### The density of Ba3ZrTi2O9 (Cmmm) as a function of strain along [100] under uniaxial stress, and where it meets the target

The question is at which strain along [100] under uniaxial stress the density of Ba3ZrTi2O9 (Cmmm) reaches 6.055 g/cm³, to within 0.005 g/cm³. We answer it by calculation with rigid-ion Morse in LAMMPS. It is worth stating the constraint explicitly: the only settings available for runs are -1.6, -0.8, 0, +0.8 and +1.6 %.

The first calculation is done at +0.8 %. It gives 6.082 g/cm³.

The value so far is too high. Since stretching a crystal usually lowers its density, the next setting should lie on the side this indicates, and so we take +1.6 %, which gives 6.056 g/cm³.

This result is within the tolerance, so the search is finished.